Finding the thickness of a film with (001) faces that gives TiO2 (I4_1/amd) a chosen minimum direct gap

We want to find the thickness of a film with (001) faces at which TiO2 (I4_1/amd) has a minimum direct gap of 2.15 eV, give or take 0.02 eV. To do so, we run calculations with PBE in the unnamed plane-wave code. It helps to keep in mind that the calculations cover just 4.9, 9.7, 14.6 and 19.4 Å, and nothing beyond these settings.

The first run, at 19.4 Å, gives 1.77 eV. The first run already used a setting at one end of the available range, and its result came out too low. That leaves only settings on one side to try, so the next run uses 9.7 Å. It gives 1.82 eV. The direction was right and the step too small. At 4.9 Å, further along, the result is 2.15 eV. With this, the target of 2.15 eV is met within the tolerance, and no further runs are needed.